We search 12 crystals of space group Pnma for one with a volume per atom of 14.0 Å³ to within 0.9 Å³, running PBEsol calculations in the unnamed plane-wave code one candidate at a time. We already have the mean atomic mass for all candidates, as listed below.

```
candidate  mean atomic mass (u)
PtGe                        134
AlO2                         20
WP                          107
Ru2Si                        77
MnB                          33
Bi                          209
Rb                           85
MgO2                         19
Fe3B                         45
Ga2Au                       112
ZrRuP                        74
GeS                          52
```

We let earlier results for crystals of space group Pnma guide the choice. In those, the ones with a higher mean atomic mass mostly have a larger volume per atom.

1. For PtGe, the first candidate, we obtain 16.2 Å³.
2. We need to come down, so we try a lower mean atomic mass: Ga2Au at 112 u, which gives 17.5 Å³.
3. This time the rule of thumb fails: Ga2Au takes us further from the target, which shows that the mean atomic mass alone does not decide the outcome. We continue. We need to come down, so we try a lower mean atomic mass: WP at 107 u, which gives 14.3 Å³.

This crystal is the one we were looking for, and the search stops here.